The band gap of crystals that contain nitrogen and the search for a target value

The aim was to find, among 11 crystals that contain nitrogen, a crystal with a band gap of 1.68 eV within 0.10 eV. Calculations used HSE06@PBE in GPAW, one candidate after another. Structural relaxation had been done with PBEsol before these calculations.

The known mean atomic mass of every candidate is listed below.

| candidate | structure | mean atomic mass (u) |
|---|---|---|
| Si4GeSnN8 | P1 | 29.70 |
| GaInBN3 | Cm | 39.56 |
| NbNO5 | P4/nmm | 26.70 |
| LiBeN | P2_1/c | 9.99 |
| Ca2ZnN2 | I4/mmm | 34.71 |
| Al3In2P4N | Cm | 44.85 |
| Hf2SN2 | P-3m1 | 83.41 |
| BaSrBrN | R3m | 79.72 |
| AlGa3In4N8 | P-4 | 50.47 |
| AlGa3In2N6 | P3m1 | 45.82 |
| Al6GaInN8 | C2/m | 28.66 |

We guided the choice by a trend seen in earlier results for crystals that contain nitrogen. Those with a higher mean atomic mass mostly show a smaller band gap. The first calculation, for LiBeN, gives 3.90 eV. To lower the result, we chose AlGa3In4N8, whose mean atomic mass is higher (50.47 u). This gives 1.62 eV. This is the crystal that was sought.